At which share of Li replaced by Na does the volume per atom of LiF (rock salt) come to 7.8 Å³, within 0.2 Å³? This is determined here with PET-OMat-S+D3(BJ) calculations carried out in UPET. For this question, the available settings are 0, 25, 75 and 100 %. Runs at any setting in between cannot be made.

At 75 %, the first run gives a value of 11.5 Å³. The value lies above the target. Since one run alone does not indicate the direction to take, a second calculation is done at 0 %, which gives 7.9 Å³. With this result the target of 7.8 Å³ is met within the tolerance, and the search ends.